Candidates are taken from 10 crystals that contain carbon and calculated one by one with VASP at the r2SCAN level, until one has a mean nearest-neighbour distance within 0.03 Å of 2.30 Å. Mean atomic mass of the candidates, known in advance:

```
candidate          mean atomic mass (u)
Sc2CO (R-3m)                       29.5
Si2GeC (P1)                        35.2
Si2CO6 (C2)                        18.2
K2MgC2O6 (R-3m)                    20.2
CaCdC2O6 (R-3)                     27.3
NbSi2C3 (I-4m2)                    30.9
Ti5TaAl2C4 (P3m1)                  43.5
CO2 (P6_222)                       14.7
NbRuMoC (P-6m2)                    75.5
TaC (P6_3mc)                       96.5
```

Trend used for selection, valid for crystals that contain carbon: a higher mean atomic mass usually goes with a larger mean nearest-neighbour distance, according to earlier results.

Ti5TaAl2C4 is calculated first. Result: 2.24 Å.

Too low. Next candidate with a higher mean atomic mass: NbRuMoC (75.5 u), result 2.28 Å.

The result matches 2.30 Å, so this crystal is the one sought. The search ends after two runs.